Screen of crystals of three elements by minimum direct gap

Using revTPSS in VASP 6.6.1, the minimum direct gap is calculated candidate by candidate until one of the 12 crystals of three elements comes within 0.08 eV of 1.14 eV. The geometries come from an earlier relaxation with HSE06.

For each candidate, the table gives the mean atomic mass, which is known beforehand.

```
candidate	structure	mean atomic mass (u)
MgGeS3	R-3	38.6
SnPbO3	I4/mcm	74.8
AlCuS2	R-3m	38.7
ZnSnO3	I4/mcm	46.4
YCuS2	R-3m	54.1
CaSnO3	I4/mcm	41.4
Ag2SiSe3	Cmc2_1	80.1
CdSn5S6	C2/m	74.9
Mg2PN3	Cmc2_1	20.3
Ga3Sb2As5	Imm2	82.7
ZnGeO3	R-3	37.2
Sr2MgSb2	Cmc2_1	88.6
```

Earlier results for crystals of three elements show that those with a higher mean atomic mass mostly have a smaller minimum direct gap. This guides the choice of candidates.

Starting with CaSnO3, the calculation gives 2.59 eV. With the result too high, SnPbO3 follows, having a higher mean atomic mass of 74.8 u. It gives 2.35 eV. Since the value is above the target, a candidate with a higher mean atomic mass is chosen: Sr2MgSb2, at 88.6 u. Its result is 1.17 eV. This crystal is the one that was looked for, found after three runs.